Searching crystals of space group C2/m that contain phosphorus for a target bulk modulus

A bulk modulus of 21.3 GPa is wanted, within 5.0 GPa. The candidates are 13 crystals of space group C2/m that contain phosphorus. Each is calculated in turn, with PET-OMAD-S in UPET 0.3.1.

Earlier calculations give the following values of volume per atom for the candidates.

| candidate | volume per atom (Å³) |
|---|---|
| BaSr3Li4P4 | 22.359 |
| MoP2 | 14.320 |
| Mg6SbAsP2 | 23.347 |
| Sc5PN4 | 12.495 |
| TaP2 | 15.566 |
| Sr2CaMgCu4P4 | 18.167 |
| K4Ag2AsP | 28.077 |
| CaAsP2 | 20.279 |
| YAg2PS4 | 18.473 |
| Ag2SbPS4 | 18.483 |
| Sb2PS2 | 22.319 |
| Ba3SrLi4P4 | 23.986 |
| SrCaCd4P4 | 22.414 |

Earlier results are available for crystals of space group C2/m that contain phosphorus. They show that those with a larger volume per atom mostly have a lower bulk modulus, and the candidates are chosen accordingly.

A first calculation is made for BaSr3Li4P4. It gives 43.0 GPa. This is too high. So a crystal with a larger volume per atom is taken next: Ba3SrLi4P4, with 23.986 Å³. It gives 39.1 GPa. The result is too high. A larger volume per atom is therefore sought. K4Ag2AsP is chosen (28.077 Å³), and it gives 21.9 GPa. The crystal sought has therefore been found.